**Adjusting the share of Si replaced by Sb to set the lattice parameter c of PtSi (Pnma)**

This section describes a search: at which share of Si replaced by Sb does the lattice parameter c of PtSi (Pnma) come to 5.9779 Å, within 0.0030 Å? The calculations were done with PBEsol, using VASP 6.6.1. For this question the available settings are 0, 6.25, 12.5 and 25 %. Intermediate values cannot be run.

Our starting point is 12.5 %, which gives 5.9691 Å.

Since the result is too low and the direction is not yet known, a second run follows at 25 %, giving 5.9837 Å. This search finds no suitable setting. The results for 12.5 % and 25 % lie on opposite sides of 5.9779 Å, and neither is within the tolerance. The nearer is 25 %, at 5.9837 Å. If the result changes linearly between them, the target corresponds to about 20.0 %.